Solution sheet: effective hole mass of crystals that contain calcium

Which of 11 crystals that contain calcium has an effective hole mass of 0.923 mₑ, within 0.070 mₑ? The effective hole mass is calculated for one candidate at a time, with PBEsol in GPAW 26.7.0. The crystal structures were relaxed beforehand with a different method, r2SCAN.

Each candidate has a known band gap from earlier calculations. See the table.

| candidate | structure | band gap (eV) |
|---|---|---|
| CaCl2 | rutile | 5.221 |
| CsCaIBr2 | P4/mmm | 4.038 |
| CaHfAl2O6 | R32 | 3.918 |
| CaMg2CdO4 | Cm | 1.722 |
| CaMgSi2P4 | I-4 | 1.212 |
| CaZrAl2O6 | R32 | 3.679 |
| CaMg2CdS4 | Cm | 2.355 |
| CaSiP2 | I-42d | 1.272 |
| Ca3SeS2 | P-6m2 | 1.847 |
| CaAl2C2 | P-3m1 | 0.708 |
| CaCu2SiSeS3 | Cm | 1.382 |

Earlier results for crystals that contain calcium show that a larger band gap mostly goes with a larger effective hole mass. We use this to choose. The calculation for CsCaIBr2 comes first. It gives an effective hole mass of 1.161 mₑ. Above the target. The next candidate, CaZrAl2O6, has a smaller band gap of 3.679 eV. It gives 0.974 mₑ. So this is the crystal we wanted. It meets 0.923 mₑ.